### Screening crystals that contain iron for a target density of states near the Fermi level

The aim is to find which of 13 crystals that contain iron has a density of states near the Fermi level of 1.14 states/eV per atom, within 0.02 states/eV per atom. The density of states near the Fermi level is calculated with PBE in VASP, one candidate at a time. The following table lists the candidates together with their known mean atomic mass.

```
candidate   structure  mean atomic mass (u)
Mn3FeNi4         Cmmm                    57
MnFeCo2         I-4m2                    57
Fe3Mo3GeSn         Pm                    81
FeCoNi2B2        Fmm2                    42
Fe2NiRh        P4/mmm                    68
FeCo3Ni4         P2/m                    58
Mn3FeSi4           R3                    42
FeCu2H6         Fm-3m                    21
FeNi6Os          C2/m                    75
Fe3Co3AsP2         Pm                    53
FeCoB2           Amm2                    34
MnFe3Co2        P-3m1                    57
FeCo7          P4/mmm                    59
```

The search is guided by a trend seen in earlier results for crystals that contain iron, where a higher mean atomic mass mostly comes with a higher density of states near the Fermi level.

We begin with Mn3FeNi4, for which the calculation gives 0.80 states/eV per atom.

The result lies below the target, so the next choice is FeNi6Os, with a higher mean atomic mass of 75 u. This gives 1.14 states/eV per atom.

This is the crystal the search was looking for, so no further candidates need to be checked.